Among niobium-doped crystals, one with the right change in volume per atom

One by one, 9 niobium-doped crystals can be calculated with SevenNet-l3i5+D3(BJ) in SevenNet. The question is which of them has a change in volume per atom of 3.5 %, within 0.1 %.

Earlier calculations supply one number per candidate, the distance to the site's neighbours:

```
candidate  crystal structure                      defect  mean distance to neighbours (Å)
HfSnSeS3                P3m1  Nb-doped, cell of 24 atoms                           2.5665
Mo2TeSe3              Pmn2_1  Nb-doped, cell of 24 atoms                           2.6467
Sn2Se3S                 P3m1  Nb-doped, cell of 24 atoms                           2.6223
InSe                P6_3/mmc  Nb-doped, cell of 32 atoms                           2.5216
TiS2                I4_1/amd  Nb-doped, cell of 24 atoms                           2.4568
Hf2Se3S                 P3m1  Nb-doped, cell of 24 atoms                           2.5775
ZnS                   P6_3mc  Nb-doped, cell of 32 atoms                           2.4098
ZrGe3O8                 Immm  Nb-doped, cell of 24 atoms                           2.0269
Zr3HfO8                 Pmm2  Nb-doped, cell of 24 atoms                           1.9486
```

A pattern from earlier results for niobium-doped crystals helps here: those whose distance to the site's neighbours is larger mostly have a change in volume per atom that is smaller.

The first candidate is Nb-doped ZnS, with a change in volume per atom of 1.4 %. Since the result is too low, the search turns to Nb-doped ZrGe3O8, whose distance to the site's neighbours is smaller at 2.0269 Å. Its result is 3.5 %. The value lies within the tolerance, which makes this crystal the answer to the search.